At which pressure does the volume per atom of Li3Ag3AsP (P3m1) come to 13.220 Å³, within 0.200 Å³? I answered this with calculations using PBEsol in the unnamed code. Only 0, 5, 10 and 20 GPa can be used as settings.

I started at 0 GPa, which gives 16.285 Å³. At this point the result was too high. It is known that pressure lowers the volume per atom, so the next run used 5 GPa and gave 15.153 Å³. A straight line through the last two runs reaches the target at about 13.5 GPa. The nearest available setting is 10 GPa, which gives 14.320 Å³. A linear estimate from the last two points gives about 16.6 GPa, so I chose the nearest available setting, 20 GPa. This yields 13.101 Å³. This falls within the tolerance, which ends the search after four runs.